We seek the biaxial strain in the (001) plane at which CoCu3Pt3 (Imm2) attains a volume per atom of 13.60 Å³, within 0.02 Å³, using SevenNet-l3i5 calculations in SevenNet 0.13.0. Calculations are, however, available only at 0, +0.75, +1.5 and +2.25 %, so the answer must be drawn from these settings alone.

We begin at +0.75 %, which gives 13.56 Å³. +1.5 % is the setting taken next. The reasoning is straightforward: the value is at present too low, and stretching a crystal usually gives it more volume. At +1.5 % the calculation gives 13.66 Å³. The search ends without success. Settings +0.75 % and +1.5 % are adjacent and bracket the target of 13.60 Å³, yet both results fall outside the tolerance. Of these, +0.75 % comes closest, giving 13.56 Å³, and a straight line between the two results would meet the target at roughly +1.05 %.